### Finding a crystal with a target density among crystals that contain sulfur

The aim is to find which of 10 crystals that contain sulfur has a density of 6.03 g/cm³ within 0.10 g/cm³. Calculations with GFN1-xTB in tblite treat the candidates one after the other. For every candidate, the mean atomic mass is already known and appears in the table below.

```
candidate  structure  mean atomic mass (u)
WMo2S6            Cm                    63
TaW2MoS8        P3m1                    75
ReW3Se6S2         Pm                   106
W2SeS3         P-6m2                    90
W2SeS3        Pmn2_1                    90
W4Se3S5           Pm                    94
W2Se3S          P2/m                   106
NbMo2S6           Cm                    53
WSeS          P6_3mc                    98
NbWMo2S8        Imm2                    60
```

In earlier results for crystals that contain sulfur, crystals with a higher mean atomic mass mostly show a higher density. The search relies on this trend. Our first calculation, for WSeS, gives 9.19 g/cm³. The value exceeds the target. We therefore choose NbWMo2S8, whose mean atomic mass is lower at 60 u, and obtain 5.86 g/cm³. A linear estimate from the last two results places the target near a mean atomic mass of 62 u. The nearest remaining candidate, WMo2S6 with 63 u, yields 6.05 g/cm³. The crystal thus meets the target of 6.03 g/cm³, and no further candidate is needed.